**Strain along [110] under uniaxial stress needed for a given maximum zone-centre phonon frequency without LO shift in MgO (rock salt)**

Runs with PET-MAD-S 1.6 in UPET are used to find the strain along [110] under uniaxial stress at which MgO (rock salt) reaches a maximum zone-centre phonon frequency without LO shift of 448 cm⁻¹. A deviation of up to 2 cm⁻¹ is accepted. Calculations can be done for 0, +1.2, +2.4 and +3.6 % and for no other setting.

The first run, at 0 %, gives 405 cm⁻¹. The first run at an extreme setting gave a value that was too low. This leaves settings on one side only. We therefore try +1.2 %. The result is 418 cm⁻¹. A straight line through the last two runs reaches the target at about +4.0 %. The nearest available setting is +3.6 %. It gives 447 cm⁻¹. This is close enough to the target of 448 cm⁻¹. The search is complete.

The runs appear below in the order in which they were carried out.

| strain (%) | max. phonon at Γ, no LO shift (cm⁻¹) |
|---|---|
| 0 | 405 |
| 1.2 | 418 |
| 3.6 | 447 |